This search goes through 10 crystals that contain tin looking for a bulk modulus of 205.28 GPa within 7.00 GPa. The bulk modulus of each candidate comes from a separate MACE-MPA-0+D3(BJ) calculation in MACE 0.3.16.

From earlier calculations, the formation energy of every candidate is already known:

```
candidate	structure	formation energy (eV/atom)
Sn3Se4S2	P3m1	-0.45
SnSeS	P3m1	-0.47
HfTi2SnO8	Imm2	-3.00
Ti2Sn3S10	C2/m	-0.86
Sn3Se2S4	P-1	-0.51
BaZrHfSnO6	Fmm2	-3.11
HfZn2SnO6	R3	-2.30
HfGe2SnO8	I-4	-2.33
CdSn5O6	Cm	-1.41
SiGeSnN4	P2_1/m	-0.42
```

Previous results for crystals that contain tin show bulk modulus mostly decreasing as formation energy increases, so the candidates are chosen with that in mind.

For SnSeS, the first candidate, we get 32.33 GPa.

That is too low, so we move to a crystal with a lower formation energy: HfTi2SnO8, at −3.00 eV/atom. It gives 206.33 GPa.

The result lies within the tolerance, which makes this crystal the answer.